# Search of crystals that contain tungsten for a set value of elastic constant C11

This section records a search among 10 crystals that contain tungsten for one with an elastic constant C11 of 460.13 GPa, with a tolerance of 10.00 GPa. Candidates are calculated one after another with PET-OMat-S using UPET.

The table below gives the formation energy of each candidate, taken from earlier calculations.

```
candidate,structure,formation energy (eV/atom)
ZrAl2W3C2,P3m1,-0.208
ZrWC2,P4/mmm,-0.344
TiCu2AgW,I4mm,0.223
Hf2W2C3,R-3m,-0.232
Zr2Nb2WC5,R-3m,-0.539
VWN2,P3m1,-0.752
Ta2PtW,P4/mmm,-0.281
Ni7W,Fm-3m,0.008
CrW3CN3,P3m1,-0.283
Al5PtW2,P4/mmm,-0.167
```

Earlier results for crystals that contain tungsten show that those with a higher formation energy mostly have a lower elastic constant C11. This trend, which holds for crystals that contain tungsten, guides the choice of candidates.

First, TiCu2AgW is calculated, giving an elastic constant C11 of 214.55 GPa.

Since the result falls short of the target, Hf2W2C3 is chosen next for its lower formation energy of -0.232 eV/atom. Its value is 402.95 GPa.

Joining the last two results by a straight line gives a formation energy of about -0.370 eV/atom for the target. ZrWC2, with -0.344 eV/atom, is the closest of those remaining and gives 466.15 GPa.

This crystal matches the target within the tolerance and is the one sought.